At which biaxial strain in the (11-20) plane does the density of NaNbS2 (P6_3/mmc) reach 4.26 g/cm³, within 0.01 g/cm³? Calculations with CHGNet 0.3.0 in the chgnet package are used to find out. Runs can be done only at -3, -1.5, 0, +1.5 and +3 %, and at no other settings.

The search opens with a run at 0 %. The result is 4.14 g/cm³. -3 % comes next, because the value is too low and stretching a crystal usually lowers its density. This run gives 4.26 g/cm³. That falls within tolerance, which finishes the search in two runs.